## Matching a wanted density of states near the Fermi level within films that contain scandium

Which of these 13 films that contain scandium has a density of states near the Fermi level of 1.9 states/eV per atom, within 0.1 states/eV per atom? We calculate the density of states near the Fermi level one candidate at a time with PBE in VASP. We already have the mean nearest-neighbour distance for all candidates from earlier calculations. Here they are.

| candidate | crystal structure | film | mean nearest-neighbour distance (Å) |
|---|---|---|---|
| ScZn2(001) | I4_1/amd | 17.7 Å | 2.7474 |
| ScRu(110) | CsCl type | 9.1 Å | 2.7270 |
| ScGa(110) | CsCl type | 14.2 Å | 2.9062 |
| ScVC2(11-20) | R-3m | 9.2 Å | 2.0166 |
| Sc2AlAs3(001) | Immm | 5.7 Å | 2.6640 |
| ScCu2IN2(100) | I-4m2 | 8.1 Å | 2.1365 |
| Sc3Cd(0001) | P6_3/mmc | 10.4 Å | 3.1326 |
| ScAg2(001) | I4/mmm | 4.5 Å | 2.9655 |
| ScAuGe(100) | P4/nmm | 7.1 Å | 2.7224 |
| Sc4GaIn(11-20) | P-6m2 | 5.0 Å | 2.9229 |
| YScP2(001) | – | 11 Å, Y at the surface | 2.6551 |
| ScAlSb2(001) | – | 12 Å, Al at the surface | 2.8764 |
| ScP(001) | – | 11 Å, Sc at the surface | 2.6190 |

For films that contain scandium, earlier results point to a pattern: when the mean nearest-neighbour distance is larger, the density of states near the Fermi level is mostly higher as well. We choose candidates with that in mind.

1. First up is ScZn2(001), which gives 0.7 states/eV per atom.
2. Below the target, so a larger mean nearest-neighbour distance is next: Sc3Cd(0001) with 3.1326 Å. Result: 1.9 states/eV per atom.

That is close enough to 1.9 states/eV per atom. This crystal is the answer, and the search took two runs.